The aim was to find, among 14 crystals that contain nickel, one whose volume per atom is 14.266 Å³ to within 0.400 Å³, calculating candidates one after another with PBEsol in GPAW 26.7.0.

For each candidate the mean atomic mass was known beforehand, as the table shows.

| candidate | structure | mean atomic mass (u) |
|---|---|---|
| NiAuSn2 | P3m1 | 123.3 |
| Ni8SiGe3 | Imm2 | 59.6 |
| CoNi3Si2 | Pmc2_1 | 48.5 |
| NiSiAs | half-Heusler | 53.9 |
| Ni8W | I4/mmm | 72.6 |
| NiPdTe2Se2 | P2/m | 96.4 |
| Al2NiRu | Cmmm | 53.4 |
| Ni3Pd3Sb2 | I-4m2 | 92.4 |
| NiAg2 | Immm | 91.5 |
| NiPtTe2 | R3m | 127.2 |
| Ti5NiPb2B | Amm2 | 80.4 |
| NiAg2Sn | P4/nmm | 98.3 |
| Ni4SiGe | Pmn2_1 | 55.9 |
| BaAl9Ni2 | P6/mmm | 41.5 |

For crystals that contain nickel, earlier results show a larger volume per atom mostly where the mean atomic mass is higher, so this trend guides the search.

A first calculation for Al2NiRu yields a volume per atom of 12.535 Å³. The result is under the target, so the next choice was Ni8W, with its higher mean atomic mass of 72.6 u. It gives 10.885 Å³. With Ni8W the value moved the wrong way, so the mean atomic mass is not the only factor at work, and we carried on with the remaining candidates. Since the result is too low, we chose NiAg2Sn, whose mean atomic mass is higher at 98.3 u, and obtained 16.113 Å³. A straight line through the last two results puts the target at a mean atomic mass of about 89.2 u. Of the remaining candidates, NiAg2 (91.5 u) comes nearest, and it gives 14.503 Å³. The result falls within the tolerance, so this is the crystal the search was looking for.